Task: among 15 crystals of two elements, identify one whose density is 13.0 g/cm³ to within 0.6 g/cm³. The density is obtained with PBEsol+rVV10 calculations in Quantum ESPRESSO 7.5, one crystal at a time.

The candidates are listed below with their mean atomic mass, which is known beforehand.

| candidate | mean atomic mass (u) |
|---|---|
| PbO (P4/nmm) | 112 |
| PtSe2 (CdI2 type) | 118 |
| TlBr (CsCl type) | 142 |
| TiAs (NiAs type) | 61 |
| HfC (rock salt) | 95 |
| MnNi3 (Cu3Au type) | 58 |
| TiNi (CsCl type) | 53 |
| BN (zinc blende) | 12 |
| MnPt3 (Cu3Au type) | 160 |
| WMo (Cmmm) | 140 |
| NiPt (P4/mmm) | 127 |
| PdPt (R-3m) | 151 |
| CuPd (R-3m) | 85 |
| MgS (zinc blende) | 28 |
| TaRu (P4/mmm) | 141 |

Earlier results suggest that, for crystals of two elements, a higher mean atomic mass usually comes with a higher density, so we choose accordingly.

Starting with WMo, the calculated density is 15.2 g/cm³. Too high. We therefore take NiPt, whose mean atomic mass is lower (127 u), and obtain 16.8 g/cm³. For NiPt the value moved the wrong way, so the mean atomic mass is clearly not the only factor. The search carries on. Since the value exceeds the target, we choose a lower mean atomic mass: HfC (95 u), which gives 13.1 g/cm³. This crystal therefore meets the requirement, which ends the search.